MACE-MPA-0+D3(BJ) calculations in MACE, one candidate at a time, seek a density of 7.044 g/cm³ (within 0.050 g/cm³) among 9 crystals of space group P-4m2 that contain oxygen. The mean atomic mass of each candidate is already known:

```
candidate  mean atomic mass (u)
CaZnO2                       34
HfSnO4                       60
Zr2HfGeO8                    47
HfGeO4                       53
HfSiO4                       45
ZrHfO4                       56
LuNbO4                       55
Zr3HfO8                      48
NbBiO4                       61
```

The choice is guided by earlier results for crystals of space group P-4m2 that contain oxygen: where the mean atomic mass is higher, the density is mostly higher as well.

First candidate: Zr2HfGeO8, giving 6.988 g/cm³.

To bring the value up, Zr3HfO8 with a higher mean atomic mass (48 u) is calculated next: 7.030 g/cm³.

The result is within the tolerance, and this crystal is the one sought.